Here we search for an ionisation energy of 5.910 eV, within 0.080 eV, among 12 sheets that contain hydrogen. Candidates are calculated one at a time with r2SCAN+D3(BJ) in VASP.

The table below lists the band gap for each candidate, taken from earlier calculations.

```
candidate	form	band gap (eV)
SiH	single layer	2.5
SnH4N2F2	single layer	4.3
MgCdH4O4	single layer	3.2
CaH2O2	3 layers	4.5
ZnCdH4O4	single layer	2.8
MgAl2H8	2 layers	5.3
CdH2O2	3 layers	2.5
MgH2O2	2 layers	4.1
ScHO2	single layer	4.7
LiHO	3 layers	4.6
AlHO2	5 layers	5.2
Mg2H2O3	single layer	3.4
```

We pick candidates with one trend in mind. In earlier results for sheets that contain hydrogen, a larger band gap mostly came with a higher ionisation energy.

Starting with CaH2O2, we get an ionisation energy of 5.090 eV. Since we are below the target, we move to a larger band gap and try AlHO2, with a band gap of 5.2 eV. This gives 5.903 eV. That is close enough to the target of 5.910 eV, so the search ends with this crystal after two runs.